For MgAl2C2 (P-3m1), the goal is a density of 3.03 g/cm³ within 0.01 g/cm³, and the pressure that gives it is sought through PET-OMat-S calculations in UPET 0.3.1. Runs are possible at 0, 2, 4 and 8 GPa only, so the answer has to be one of these settings.

At 0 GPa, the first run yields 2.94 g/cm³.

With the value too low, the choice of the next setting follows from the fact that pressure raises the density. It is 2 GPa, with a result of 2.99 g/cm³.

From a linear estimate through the last two runs, the target lies near 3.6 GPa, so the next run is at 4 GPa, the closest setting available. It gives 3.03 g/cm³.

This is within the tolerance, and the search ends after three runs.